Calculations with r2SCAN+rVV10 in VASP 6.6.1 were performed for one candidate at a time, in order to identify among 11 sheets that contain oxygen one whose electron affinity is 3.959 eV, within 0.100 eV. The structures used had been relaxed beforehand with r2SCAN+D3(BJ). Values of the band gap, obtained in earlier calculations, are available for all candidates and are listed below.

```
candidate          form  band gap (eV)
As2O3          3 layers            4.0
Ge3Sb2O9   single layer            4.7
LuBiS2O        2 layers            0.8
LaIO       single layer            3.9
SnO        single layer            3.4
ZrMo2O8    single layer            3.7
Bi2S2O         2 layers            0.9
ZnCdH4O4       2 layers            2.7
AlHO2          4 layers            5.2
SbAsO4     single layer            4.3
Tl2O           4 layers            1.0
```

Earlier results for sheets that contain oxygen show that those with a larger band gap mostly have a smaller electron affinity. This relation was used to guide the choice of candidates. A value of 2.445 eV was obtained for the first candidate, SnO. This result is too low, so a candidate with a smaller band gap was taken next: Tl2O, with a band gap of 1.0 eV. It gave 3.926 eV. Since the result corresponds to the target of 3.959 eV, this crystal was taken as the one sought.